Target: an effective electron mass of 0.395 mₑ for LuYO3 (P3m1), within 0.005 mₑ, reached by adjusting the biaxial strain in the (0001) plane. Each run is a PBEsol calculation in FLEUR. Prior to these calculations, all structures had been relaxed with PBE. Calculations are possible at -3, -1.5, 0, +1.5 and +3 % and at no other setting.

The first run is made at 0 %. Result: 0.432 mₑ.

This is too high. With one run, the direction is not yet known, so a second run is made at +1.5 %, giving 0.410 mₑ.

The last two runs, joined by a straight line, point to about +2.5 %. At +3 %, the nearest available, 0.392 mₑ is obtained.

This is close enough to the target. The search was completed in three runs.

The runs are collected in the following table, in the order in which they were carried out.

| strain (%) | electron mass (mₑ) |
|---|---|
| 0 | 0.432 |
| 1.5 | 0.410 |
| 3 | 0.392 |